Calculations with PBEsol in GPAW were used to find the biaxial strain in the (0001) plane at which Si3Ge7 (R3m) attains an in-plane stress of 5.1 GPa, within 0.6 GPa. No settings other than -3, -1.5, +1.5 and +3 % can be used in the calculations.

The search was begun at +1.5 %, where 2.5 GPa was obtained. The result up to this point was too low. This, together with the fact that more stretching needs more tensile stress, led to +3 % being calculated next, and 4.7 GPa was obtained. This lies within the tolerance, and the search was ended after two runs.